**Screening crystals of space group R3m that contain germanium by minimum direct gap**

We search 12 crystals of space group R3m that contain germanium for one with a minimum direct gap of 1.657 eV, within 0.100 eV. One candidate at a time is calculated with r2SCAN in VASP. All structures had first been relaxed with PBEsol. The properties were then calculated with another method.

The mean atomic mass is known for all candidates and is given below.

```json
[
  {"candidate": "GeS", "mean atomic mass (u)": 52.34},
  {"candidate": "Si4Ge", "mean atomic mass (u)": 36.99},
  {"candidate": "GeTe", "mean atomic mass (u)": 100.11},
  {"candidate": "Ge7Se4S3", "mean atomic mass (u)": 65.75},
  {"candidate": "Ge2TeSe", "mean atomic mass (u)": 87.96},
  {"candidate": "Ge5Te4Se", "mean atomic mass (u)": 95.25},
  {"candidate": "GeSiC2", "mean atomic mass (u)": 31.18},
  {"candidate": "GeSnTeSe", "mean atomic mass (u)": 99.48},
  {"candidate": "GeSnCO", "mean atomic mass (u)": 54.84},
  {"candidate": "Si5Ge2", "mean atomic mass (u)": 40.81},
  {"candidate": "Ti3GeO8", "mean atomic mass (u)": 28.69},
  {"candidate": "MgGeN2", "mean atomic mass (u)": 31.24}
]
```

To decide which candidate to try, we use what is known about crystals of space group R3m that contain germanium. Earlier results show that those with a higher mean atomic mass mostly have a smaller minimum direct gap. The first candidate is Si5Ge2. Its minimum direct gap comes out as 1.457 eV. To raise the result, we choose a lower mean atomic mass. The candidate Si4Ge (36.99 u) gives 1.619 eV. The result lies within the tolerance around the target, which makes this crystal the answer to the search.